## Screening crystals that contain germanium by minimum direct gap

The question was which of 11 crystals that contain germanium has a minimum direct gap of 2.69 eV, within 0.20 eV. The minimum direct gap had to be calculated with vdW-DF-cx in SIESTA 5.4.2 for one candidate at a time. The structures were not relaxed in these calculations but had been relaxed with PBEsol before.

For all candidates the mean atomic mass was already available, as follows:

```
candidate     structure  mean atomic mass (u)
ZrHf2Si2GeN8         C2                 49.22
Si3Ge3N8             R3                 29.59
SiGeO4           C222_1                 27.45
Cs2GePbI6         Fm-3m                130.71
MgGeN2           Pna2_1                 31.24
Ge2N2O           Cmc2_1                 37.85
Si3Ge2C3           Fmm2                 33.19
Ge3Sn3N8             R3                 49.01
Ru8Si7Ge             R3                 67.36
ZrGeO4           I4_1/a                 37.98
Hf2SiGeO8           I-4                 48.81
```

Earlier results for crystals that contain germanium show that those with a higher mean atomic mass mostly have a smaller minimum direct gap. I used this to guide the choice of candidates. The first candidate was Ge3Sn3N8, for which the minimum direct gap came out as 0.78 eV. That is too low, so I took a crystal with a lower mean atomic mass next: SiGeO4, with a mean atomic mass of 27.45 u. It gave 4.38 eV. A straight line through the last two results puts the target at a mean atomic mass of about 37.57 u. Of the candidates left, Ge2N2O comes nearest, at 37.85 u, and it gave 2.82 eV. That result identifies the crystal I was looking for, and no further candidates were examined.